## Setting the density of NaInO (P4/mmm) by biaxial strain in the (001) plane

Target: a density of 5.03 g/cm³ for NaInO (P4/mmm), within 0.01 g/cm³. Setting: biaxial strain in the (001) plane. Method: rev-vdW-DF2 in CP2K. Runs can be done only at -1, 0, +1 and +2 %, and at no other settings.

Run one is at 0 % and comes out at 4.94 g/cm³. The current value is too low. It is known that stretching a crystal usually lowers its density, so -1 % is the sensible next setting. It gives 5.03 g/cm³. Close enough to 5.03 g/cm³, so no further runs are needed.